Which of these 10 crystals that contain tungsten has a density of 17.768 g/cm³, within 0.400 g/cm³? We find out by running PBE in VASP on one candidate at a time. For each candidate, the mean atomic mass is already known. Here it is:

| candidate | structure | mean atomic mass (u) |
|---|---|---|
| ZnWO3 | R-3c | 59.44 |
| WMo7N8 | P3m1 | 60.47 |
| VWAsC | R3m | 80.43 |
| AgW2 | CdI2 type | 158.52 |
| WSeO6 | P4mm | 44.85 |
| NbV2WSi8 | Pmmm | 50.28 |
| TiWC2 | R-3m | 63.93 |
| TaNb2W4 | Fmm2 | 157.45 |
| TaW | Cmme | 182.39 |
| TaRu2W | Pmmm | 141.73 |

We lean on a trend from earlier results. In crystals that contain tungsten, the ones with a higher mean atomic mass mostly show a higher density, and that tells us where to look. Our first calculation, for WSeO6, gives a density of 5.276 g/cm³. The result is below the target, so we go for a higher mean atomic mass. With TaW, at 182.39 u, we get 17.725 g/cm³. That matches what we want, so this crystal is our answer.